The question here is which strain along [010] under uniaxial stress gives Li2NbBiO6 (Amm2) a volume per atom of 14.925 Å³, within 0.020 Å³. It is answered by a series of PBEsol calculations in CP2K 2026.2. Calculations are available only at the settings -3, -1.5, 0, +1.5 and +3 %.

The initial run is made at +3 % and gives 15.386 Å³. The value so far is too high. Since stretching a crystal usually gives it more volume, the next run used 0 %, which gave 15.126 Å³. The last two results, joined by a straight line, point to about -2.3 %. Since the nearest available setting is -3 %, the next run is made there. It gives 14.934 Å³. That result is within the tolerance, and the search is complete after three runs.